## The share of Si replaced by Ge at which Si2As2O (Cmc2_1) reaches the formation energy I was after

Using PBEsol in Quantum ESPRESSO 7.5, I looked for the share of Si replaced by Ge at which the formation energy of Si2As2O (Cmc2_1) equals -0.3667 eV/atom to within 0.0200 eV/atom. I could only run the calculations at 0, 25, 50, 75 and 100 %, so the answer has to come from those settings.

I started at 0 % and got -0.6915 eV/atom. Because I had started at an extreme setting and fallen short, there was only one direction left to go. I moved to 50 % and obtained -0.5379 eV/atom. That step went the right way but not far enough, so I went further, to 100 %. It gives -0.3681 eV/atom. This falls within the tolerance, and I stopped there.